Among 9 films that contain platinum, we seek one whose maximum atomic spin moment is 0.9 μB, within 0.1 μB. Calculations with WC in SIESTA check the candidates one at a time. The structures themselves were not relaxed here. That was done before, with PBEsol. The density of states near the Fermi level of every candidate is already known from earlier calculations. Here they are.

```
candidate       crystal structure    film  DOS within 0.2 eV of the Fermi level (states/eV per atom)
FePt(110)                  P4/mmm   9.5 Å                                                      0.841
Fe2CoPt(001)                 Cmcm   4.1 Å                                                      0.793
Fe2NiPt(110)                 Pmmm   6.4 Å                                                      0.866
Fe2Ni3Pt(110)              P4/mmm   5.4 Å                                                      1.214
NiPt(110)                  P4/mmm   9.5 Å                                                      1.560
NiPt2(0001)             CdI2 type  19.4 Å                                                      1.497
CrPtTe2(11-20)              P-3m1   8.3 Å                                                      0.737
Fe3Pt(111)             Cu3Au type  10.6 Å                                                      1.161
Fe2PdPt(110)                 Pmmm   6.5 Å                                                      0.826
```

For films that contain platinum, earlier results point one way. When the density of states near the Fermi level is higher, the maximum atomic spin moment is mostly smaller. That helps decide which candidate to try.

The search begins with Fe2CoPt(001). The calculation gives 3.1 μB. The result is above the target. We turn to a crystal with a higher density of states near the Fermi level: NiPt2(0001), at 1.497 states/eV per atom. Its result is 0.9 μB. So the search has found its crystal. It took two runs.